## Adjustment of biaxial strain in its plane to set the film height of MoSeS (single layer)

At which biaxial strain in its plane does the film height of MoSeS (single layer) come to 3.38 Å, within 0.01 Å? Runs with GFN1-xTB in tblite were made to find out. Runs were possible only at the following settings: -2, -1, 0, +1 and +2 %.

The run at −1 % came first and gave 3.43 Å.

The result exceeded the target, but a single run gave no direction. A second run at +1 % gave 3.38 Å.

The result fell within the tolerance, and no further runs were needed.